# Setting the uniaxial stress of MgSiO3 (C2/c) by strain along [001] under uniaxial stress

The target is a uniaxial stress of 3.5 GPa for MgSiO3 (C2/c), within 0.4 GPa. To find the strain along [001] under uniaxial stress that gives it, runs with PET-MAD-S 1.6 in UPET were made. Only the following settings are available for the runs: -2, -1, +1 and +2 %.

At +1 %, the first run gives 1.9 GPa. Because more stretching needs more tensile stress, a value that is too low calls for a move toward +2 %. The run there gives 3.8 GPa. This lies within the tolerance, and the search ends here.